The search seeks, among 8 films that contain silver, one with a net spin moment per atom of 0.12 μB to within 0.03 μB, calculating each candidate in turn with PBEsol in VASP 6.6.1. Structural relaxation preceded the calculations and was done with PBE. From earlier calculations, the candidates have the following densities of states near the Fermi level.

| candidate | crystal structure | film | DOS within 0.2 eV of the Fermi level (states/eV per atom) |
|---|---|---|---|
| Ti3Ag2PdGe3(10-10) | – | 12 Å, Pd at the surface | 0.80 |
| Ti3TlAg2Ge3(10-10) | – | 12 Å, Tl at the surface | 0.91 |
| Fe2CoAg(110) | Pmmm | 8.6 Å | 1.07 |
| Ti3ZnAg2Ge3(10-10) | – | 12 Å, Zn at the surface | 0.70 |
| TiAgGe(10-10) | – | 12 Å, Ag at the surface | 0.83 |
| Ti4Ag(10-10) | – | 13 Å, Ag at the surface | 1.07 |
| CoAg(11-20) | R-3m | 9.5 Å | 1.19 |
| Ti3Ag(111) | Cu3Au type | 4.7 Å | 1.64 |

Earlier results for films that contain silver show that those with a higher density of states near the Fermi level mostly have a larger net spin moment per atom, which guides the choice of candidates.

1. Starting with Ti3Ag(111), the result is 0.33 μB.
2. To lower the result, CoAg(11-20), with a lower density of states near the Fermi level of 1.19 states/eV per atom, is calculated next: 0.89 μB.
3. Against the rule of thumb, CoAg(11-20) lies further from the target, a sign that density of states near the Fermi level is not all that counts. To lower the result, Ti3Ag2PdGe3(10-10), with a lower density of states near the Fermi level of 0.80 states/eV per atom, is calculated next: 0.13 μB.

This meets the target of 0.12 μB within the tolerance, so the crystal is the one looked for.